The question was at which strain along [001] under uniaxial stress the mean nearest-neighbour distance of Zr3HfCN3 (Amm2) would be 2.242 Å, with a tolerance of 0.003 Å. It was answered by runs with PET-OMat-S in UPET. The runs were restricted to the following settings: -3.6, -2.4, -1.2 and 0 %.

The run at -1.2 % came first and gave 2.268 Å. The result up to this point was too high. Because stretching a crystal usually moves its atoms apart, the setting was changed to -2.4 %. This gave 2.242 Å. This met the tolerance, and the search stopped after two runs.